**Screening crystals of two elements by density**

Which of 12 crystals of two elements comes to a density of 13.7 g/cm³, give or take 0.5 g/cm³? To find out, HISS+SOC calculations in the unnamed code are run for one candidate at a time.

For each candidate, the table gives the mean atomic mass, which is known in advance.

```
candidate         mean atomic mass (u)
Ta3Pt (Pm-3n)                      184
CdF2 (fluorite)                     50
BeO (wurtzite)                      13
AuSn (NiAs type)                   158
Ta3Rh (Pm-3n)                      161
SrO (rock salt)                     52
ZrSe (NiAs type)                    85
PbO (rock salt)                    112
SnS2 (Pbcn)                         61
BaO (P6_3/mmc)                      77
HfS2 (Pca2_1)                       81
V3Mo (P4/mmm)                       62
```

Within crystals of two elements, previous results suggest that a higher mean atomic mass usually comes with a higher density, so the mean atomic mass serves as a guide.

1. The calculation for BaO, the first candidate, yields a density of 5.2 g/cm³.
2. To bring the result up, a crystal with a higher mean atomic mass is needed, and Ta3Pt, with a mean atomic mass of 184 u, gives 17.9 g/cm³.
3. By a linear estimate from the last two results, the target corresponds to a mean atomic mass near 149 u. The closest remaining candidate is AuSn (158 u), which yields 11.6 g/cm³.
4. A straight line through the last two results puts the target at a mean atomic mass of about 167 u. Of the candidates left, Ta3Rh comes nearest, at 161 u, and gives 16.0 g/cm³.

After four runs, the closest result remains that of AuSn, at 11.6 g/cm³. The search rule and the values obtained so far indicate that the wanted crystal has a mean atomic mass between 158 u and 161 u, and as no untried candidate lies in that range, the search ends without a match.